PtTe2 (P-3m1): biaxial strain in the plane normal to [001] required for a given volume per atom

Question: at which biaxial strain in the plane normal to [001] does the volume per atom of PtTe2 (P-3m1) reach 23.68 Å³, within 0.04 Å³? Answered by calculations with PBE+D3(BJ) in the unnamed plane-wave code. The admissible settings are -3, -2.5, -2, -0.5, 0, +0.5, +1, +1.5, +2 and +2.5 %, and no others.

At −0.5 %, the first run gives 24.07 Å³. The value is too high. Given that stretching a crystal usually gives it more volume, the appropriate next setting is −3 %. The run with −3 % gives 23.59 Å³.

By a straight line through the last two points, the target lies at about −2.53 %. Next run at −2.5 %, the nearest possible setting, gives 23.68 Å³. This is close enough to the target, and the search ends here after three runs.

Summary of runs in the sequence carried out:

| strain (%) | volume per atom (Å³) |
|---|---|
| −0.5 | 24.07 |
| −3 | 23.59 |
| −2.5 | 23.68 |